The question is which thickness of a film with (11-20) faces brings the ionisation energy of CdGeN2 (P3m1) to 5.352 eV, within 0.020 eV. Calculations with PBEsol in VASP answer it. The available settings are 4.9, 6.6, 8.2 and 9.9 Å. No others can be run.

At 9.9 Å, the first result is 4.992 eV.

The first setting lay at the edge of the range. The resulting value was too low. The search could only continue in one direction. It continued with 6.6 Å. The value there is 5.191 eV.

The last step helped but fell short. At 4.9 Å, further along, the result is 5.344 eV.

The value falls inside the tolerance. The search took three runs in all.